I looked for the biaxial strain in the (001) plane at which Ba2TiSnO6 (P4/mmm) has a density of 6.55 g/cm³, within 0.01 g/cm³. The runs used PBE in VASP 6.6.1. The calculations can only be done at -1.6, -0.8, 0, +0.8 and +1.6 %, so those are the values to pick from.

The starting point was 0 %, which gave 6.42 g/cm³.

We are too low at this point. It is known that stretching a crystal usually lowers its density. That points to -1.6 %, which gives 6.55 g/cm³. This lies within the tolerance of the target. The search took two runs.